Among 13 crystals that contain gallium, a crystal is sought whose band gap equals 1.3 eV to within 0.1 eV. Candidates are calculated one after the other with WC in SIESTA. Prior to these calculations, all structures were relaxed with PBE. The known mean atomic masses of the candidates are listed in the table below.

```json
[
  {"candidate": "K3GaSe3", "structure": "P2_1/c", "mean atomic mass (u)": 60.56},
  {"candidate": "ZrGa3", "structure": "I4/mmm", "mean atomic mass (u)": 75.10},
  {"candidate": "Sc2GaN3", "structure": "Immm", "mean atomic mass (u)": 33.61},
  {"candidate": "Ga2In2Te3Se", "structure": "Fmm2", "mean atomic mass (u)": 103.86},
  {"candidate": "GaAlSb2", "structure": "Cm", "mean atomic mass (u)": 85.06},
  {"candidate": "Al2Ga3As5", "structure": "I-4m2", "mean atomic mass (u)": 63.77},
  {"candidate": "Sc2AlGaO6", "structure": "R3", "mean atomic mass (u)": 28.26},
  {"candidate": "Ga2SeS", "structure": "Pmn2_1", "mean atomic mass (u)": 62.62},
  {"candidate": "ScGaPN", "structure": "I-4m2", "mean atomic mass (u)": 39.91},
  {"candidate": "Mn6GaPbC2", "structure": "P4/mmm", "mean atomic mass (u)": 63.06},
  {"candidate": "Al2GaPN2", "structure": "P2_1", "mean atomic mass (u)": 30.45},
  {"candidate": "GaP", "structure": "wurtzite", "mean atomic mass (u)": 50.35},
  {"candidate": "Al2Ga3Sb5", "structure": "I-4m2", "mean atomic mass (u)": 87.19}
]
```

Earlier results for crystals that contain gallium show that those with a higher mean atomic mass mostly have a smaller band gap. This guides the choice of candidates. Starting with Al2GaPN2, the calculation gives a band gap of 2.6 eV. As the value exceeds the target, the next candidate is chosen with a higher mean atomic mass. This is GaP (50.35 u), which yields 1.2 eV. This crystal is the one looked for, and no further candidates need to be examined.